# Selecting from hafnium-doped crystals that contain gold by change in volume per atom

Among 8 hafnium-doped crystals that contain gold, we seek one with a change in volume per atom of 1.16 % (within 0.03 %). Candidates are calculated singly, with PBEsol in the unnamed plane-wave code, until one meets this.

Each candidate's distance to the site's neighbours, known from earlier work of this kind, is given in the table that follows.

| candidate | crystal structure | defect | mean distance to neighbours (Å) |
|---|---|---|---|
| Ti3Au | Pm-3n | Hf-doped, cell of 32 atoms | 2.969 |
| NbAu2 | P6/mmm | Hf-doped, cell of 27 atoms | 2.980 |
| Au5Sn | R32 | Hf-doped, cell of 24 atoms | 2.932 |
| Ta3Au | Pm-3n | Hf-doped, cell of 32 atoms | 3.035 |
| Ti2CuAuSi4 | P-4m2 | Hf-doped, cell of 32 atoms | 2.807 |
| ThAu | Cmcm | Hf-doped, cell of 24 atoms | 2.929 |
| TiAu2 | I4/mmm | Hf-doped, cell of 27 atoms | 2.825 |
| Au | fcc | Hf-doped, cell of 27 atoms | 2.873 |

Earlier results for hafnium-doped crystals that contain gold show that those with a larger distance to the site's neighbours mostly have a smaller change in volume per atom. This guides the choice of the next candidate.

Starting with Hf-doped Ti2CuAuSi4, we obtain a change in volume per atom of 1.28 %. The result is above the target. We therefore move to a larger distance to the site's neighbours and take Hf-doped TiAu2 (2.825 Å), which gives 1.16 %. Since this agrees with 1.16 %, the crystal sought has been found, after two runs.